Using HSE06@PBE in GPAW, we look for the biaxial strain in its plane that brings the electron affinity of GaInSeS (single layer) to 4.151 eV, within 0.020 eV. The geometries used here come from an earlier relaxation with r2SCAN. Now, runs can be done at -1, -0.5, 0, +0.5 and +1 %, but not at any other setting.

The first run is at 0 %, and it comes out at 4.239 eV. That's above the target. Since one run can't tell us the direction, we add a run at +1 %, which gives 4.405 eV. Following a straight line through the last two results lands us near -0.53 %. Running at the closest setting, -0.5 %, we get 4.155 eV. That is within the tolerance of the target, so the search stops here.